Searching crystals that contain aluminium for a target minimum direct gap

The task is to identify which of 11 crystals that contain aluminium reaches a minimum direct gap of 2.6 eV within 0.1 eV. Calculations with TPSS in VASP treat one candidate at a time. The structures were taken from an earlier relaxation with PBEsol. The mean atomic mass of each candidate is already known and is listed below.

\begin{tabular}{lr}
\hline
candidate & mean atomic mass (u) \\
\hline
AlCuO2 (P6\_3/mmc) & 31 \\
AlIn3Sb4 (R3m) & 107 \\
AlGa2SbP2 (I-4m2) & 58 \\
Al2GaSb2As (I-4m2) & 74 \\
AlGa2InS6 (R3) & 47 \\
Al3GaO6 (R3) & 25 \\
ScAlN2 (C2/m) & 25 \\
Al3BiAsP (Imm2) & 66 \\
AlGaO3 (R3m) & 29 \\
LaLuAl2O6 (Fm-3m) & 46 \\
YAl2GaN4 (P-42m) & 34 \\
\hline
\end{tabular}

Among crystals that contain aluminium, a higher mean atomic mass mostly goes with a smaller value of minimum direct gap, according to earlier results. The search makes use of this. The first candidate is Al2GaSb2As, with a minimum direct gap of 0.5 eV. The result lies below the target. The search therefore moves to YAl2GaN4, whose mean atomic mass is lower at 34 u, and obtains 2.5 eV. With a value of 2.5 eV, YAl2GaN4 meets the target of 2.6 eV. The search took two runs.